The task is to identify which of 10 crystals that contain bismuth has a maximum zone-centre phonon frequency without LO shift of 147.6 cm⁻¹ within 10.0 cm⁻¹. Candidates are calculated one after another with MACE-MPA-0, using MACE 0.3.16. The following table gives the known mean atomic mass of each candidate.

```
candidate,mean atomic mass (u)
SrFeSnBi (I4/mmm),117.79
LaBi2 (Cmce),185.62
GaAuBi2 (P4/mmm),171.16
Zn4Bi2S (P4/mmm),101.65
Bi4SbIO4 (C2/m),114.86
Mn3Cr3Bi2 (P-6m2),92.35
Mg3BiAs2P (P-6m2),66.10
Ca4Bi2O (I4/mmm),84.90
ScInBi2O6 (R-3),67.37
Ni3Bi4 (C2/m),144.57
```

Candidates were chosen with reference to earlier results for crystals that contain bismuth, which show that a higher mean atomic mass mostly goes with a lower maximum zone-centre phonon frequency without LO shift. Starting with SrFeSnBi, a value of 188.0 cm⁻¹ is obtained. As the value exceeds the target, a candidate with a higher mean atomic mass is chosen, namely Ni3Bi4 (144.57 u), which yields 144.7 cm⁻¹. As this value lies within the tolerance of the target, the search among the crystals was concluded with this candidate.